The biaxial strain in the (0001) plane that brings Zr2HfCrN4 (R3m) to a chosen mean nearest-neighbour distance

The mean nearest-neighbour distance of Zr2HfCrN4 (R3m) should come to 2.2258 Å, within 0.0020 Å. The question is which biaxial strain in the (0001) plane achieves this, and PBE calculations in VASP settle it. Runs were possible at a fixed set of values, namely -2, -1, 0, +1 and +2 %.

The first run, at -2 %, gives 2.1903 Å. So far the value is too low. Physics tells us that stretching a crystal usually moves its atoms apart. That points the search toward -1 %. The run there gives 2.2005 Å.

That was the right direction, just too short a step. So we push on to +1 %. The result is 2.2208 Å. The value moved toward the target but did not reach it. The next run, at +2 %, goes further. It gives 2.2318 Å. The two neighbouring settings +1 % and +2 % enclose the target of 2.2258 Å. Yet neither result lands within the tolerance. There is no setting in between to try. The best available is +1 %, at 2.2208 Å. A linear estimate places the target near +1.5 %.